### Point defects in crystals that contain lutetium: screening for a target defect formation energy

We calculate the defect formation energy of 12 point defects in crystals that contain lutetium one by one with PET-OMat-S in UPET until one reaches 4.64 eV within 0.40 eV.

The table shows the maximum shift of a host atom of every candidate, taken from earlier calculations.

| candidate | crystal structure | defect | max. shift of a host atom (Å) |
|---|---|---|---|
| LuAlNiRe | F-43m | Ni-on-Lu antisite, cell of 32 atoms | 0.3 |
| LuBi2ClO4 | P4/mmm | Bi vacancy, cell of 31 atoms | 0.2 |
| LaLuCO | R3m | La vacancy, cell of 27 atoms | 0.2 |
| LuNiSb | half-Heusler | Ni vacancy, cell of 23 atoms | 0.1 |
| Lu2AgIrBi2 | R3m | Ir vacancy, cell of 23 atoms | 0.2 |
| Lu4Se3S | Pm-3m | Lu vacancy (next to 6 Se), cell of 31 atoms | 0.1 |
| LuYTa2O8 | C2 | Lu interstitial, cell of 25 atoms | 0.3 |
| Lu2TaNbO8 | P2 | Lu vacancy (site 2 of 2), cell of 23 atoms | 0.3 |
| SrLu2O4 | Cmcm | Kr interstitial, cell of 29 atoms | 1.9 |
| Lu2MnS4 | spinel | Lu vacancy, cell of 27 atoms | 0.2 |
| LuTe2 | P4/nmm | Lu interstitial, cell of 25 atoms | 0.7 |
| LuAsO4 | I4_1/amd | As vacancy, cell of 47 atoms | 1.9 |

The search relies on earlier results for point defects in crystals that contain lutetium, in which a larger maximum shift of a host atom mostly comes with a higher defect formation energy.

1. For the Ni-on-Lu antisite in LuAlNiRe, the first candidate, we get −0.54 eV.
2. We are below the target and move to a larger maximum shift of a host atom: the Lu interstitial in LuTe2, at 0.7 Å, yields 4.91 eV.

The result identifies this crystal as the one sought, which completes the search.